This section describes a search among 9 crystals of space group P4/mmm for a volume per atom of 21.8 Å³, with a tolerance of 1.0 Å³. Calculations are performed with SevenNet-l3i5 in SevenNet 0.13.0, one candidate at a time.

The following table gives the known mean atomic mass of every candidate.

```
candidate  mean atomic mass (u)
Sr2SbCl                   83.11
TiWN2                     64.93
La2VRuO6                  52.58
Ba2HfVO6                  60.01
CsKBr2                    82.95
TiTaPb2O6                 73.92
ZrCrN2                    42.81
Co5Si3Ge2                 52.42
BiHF2                     62.00
```

Among crystals of space group P4/mmm, earlier results show that the volume per atom is mostly larger where the mean atomic mass is higher. The candidates are chosen with this in mind.

As the first candidate, Sr2SbCl is calculated, and its volume per atom comes out as 34.7 Å³.

This result is above the target, so a crystal with a lower mean atomic mass is taken next: BiHF2, whose mean atomic mass is 62.00 u. It gives 21.6 Å³.

The search ends here, since this crystal reaches the target of 21.8 Å³ within the tolerance after two runs.